At which biaxial strain in the (100) plane does the volume per atom of Si3Ge3N8 (Pm) come to 12.15 Å³, within 0.02 Å³? Calculations with PBE, carried out in GPAW, are used to answer this. Only the settings 0, +1, +2 and +3 % are available for the runs.

Starting at 0 %, the calculation gives 11.75 Å³.

It is known that stretching a crystal usually gives it more volume. As the value so far is too low, the next setting lies on the side this indicates, and the run at +1 % gives 11.88 Å³.

Taking the last two runs and assuming a straight line, the target is expected near +3.1 %. The nearest possible setting is +3 %, and it gives 12.16 Å³.

This result is acceptable within the tolerance, which ends the search.